### GaSe (R3m): density as a function of biaxial strain in the (0001) plane

The question addressed was at what biaxial strain in the (0001) plane the density of GaSe (R3m) would be 4.946 g/cm³, with a tolerance of 0.020 g/cm³. It was answered by a series of PET-OMat-S+D3(BJ) calculations in UPET 0.3.1. Only the settings -3, -1.5, 0, +1.5 and +3 % were accessible to the calculations.

A first calculation was carried out at −3 % and gave 5.287 g/cm³. The current value was too high, and because stretching a crystal usually lowers its density, the search turned to the side this implied. At 0 % the result was 5.041 g/cm³. A linear estimate put the target at approximately +1.2 %. The closest setting that could be used was +1.5 %, where the result was 4.937 g/cm³. This met the target of 4.946 g/cm³ within the tolerance, and no further runs were made.